Which of 11 crystals of space group P2_1/c has a minimum direct gap of 1.22 eV, to within 0.10 eV? We calculate the minimum direct gap with LDA in GPAW, one candidate at a time. We take the structures as relaxed with PBEsol, a separate method from the one behind the tabulated values.

The mean atomic mass is already known for every candidate and is listed below.

| candidate | mean atomic mass (u) |
|---|---|
| NaSb | 72.38 |
| PtI2 | 149.63 |
| CsInSe3 | 96.93 |
| FeSbTe | 101.73 |
| FeSbS | 69.89 |
| IrP2 | 84.72 |
| CuP2 | 41.83 |
| CaMgO4 | 21.40 |
| SnSiO4 | 35.13 |
| Sr2ZnWO6 | 52.05 |
| ZnGeN2 | 41.51 |

For crystals of space group P2_1/c, previous results suggest that the minimum direct gap is mostly smaller where the mean atomic mass is higher. The choice is guided by this.

The first candidate is PtI2, with a minimum direct gap of 0.90 eV. To bring the value up, we pick CsInSe3, whose mean atomic mass of 96.93 u is lower. This yields 1.25 eV. This result is within the tolerance of the target value, so the search stops, having needed two runs.